# Target Young's modulus among crystals that contain carbon

Target: Young's modulus of 249.55 GPa (tolerance 8.00 GPa). Candidates: 14 crystals that contain carbon. Method: PET-MAD-S 1.6, UPET 0.3.1, one candidate per run.

The formation energy of each candidate is known from earlier calculations:

| candidate | structure | formation energy (eV/atom) |
|---|---|---|
| Ta3V2C5 | C2/m | -0.6693 |
| Ta2VCN2 | Amm2 | -0.9798 |
| Pb4CI4 | I4/mmm | -0.0415 |
| HfTa2Nb2C5 | R-3m | -0.8139 |
| ZrTa5CN5 | P3m1 | -1.2566 |
| Ta2NbSiC4 | P3m1 | -0.1079 |
| ZrNb4C2N3 | R-3m | -1.0494 |
| ZrVCN | P4/mmm | -0.9953 |
| HfMoC2 | P4/mmm | -0.4941 |
| Zr5Al2C3 | R-3m | -0.8416 |
| TaNbC2 | Fd-3m | -0.7213 |
| TaNbC | P3m1 | -0.6735 |
| Ta3MoC2 | P3m1 | -0.5705 |
| Ta2WMoCN | Pm | -0.5091 |

For crystals that contain carbon, earlier results indicate that the Young's modulus is mostly lower where the formation energy is higher. Candidates are selected accordingly.

The search starts with HfTa2Nb2C5, which gives 393.06 GPa.

Too high. Next candidate with a higher formation energy: Ta2WMoCN (-0.5091 eV/atom), result 252.32 GPa.

The result matches 249.55 GPa, so this crystal is the one sought. The search ends after two runs.